Among 11 crystals of three elements, one is wanted with a minimum direct gap of 6.1 eV, give or take 0.1 eV. The minimum direct gap comes from r2SCAN+D3(BJ) calculations in GPAW 26.7.0, run for one candidate at a time. Before these calculations, all structures had been relaxed with PBE+D3(BJ).

Each candidate's mean atomic mass is already available, as listed here.

| candidate | structure | mean atomic mass (u) |
|---|---|---|
| SiAsCl | Ima2 | 46 |
| ZnSiN2 | R3m | 30 |
| Ge2CO2 | I-4m2 | 38 |
| Li2MgO2 | P-3m1 | 14 |
| CdHgI4 | P-4m2 | 137 |
| AuSbO2 | P4mm | 88 |
| Al2SeS | P-6m2 | 41 |
| AlAuBr4 | Cmmm | 91 |
| SiPbN2 | P3m1 | 66 |
| AgBiO2 | P4mm | 87 |
| HgPbTe2 | R3m | 166 |

Earlier results for crystals of three elements show that those with a higher mean atomic mass mostly have a smaller minimum direct gap, which helps guide the choice.

1. Starting with CdHgI4, the calculation gives 1.9 eV.
2. Too low. Moving to a lower mean atomic mass, the next choice is Li2MgO2 (14 u), which yields 6.1 eV.

This is the crystal that was being looked for, so the search ends here.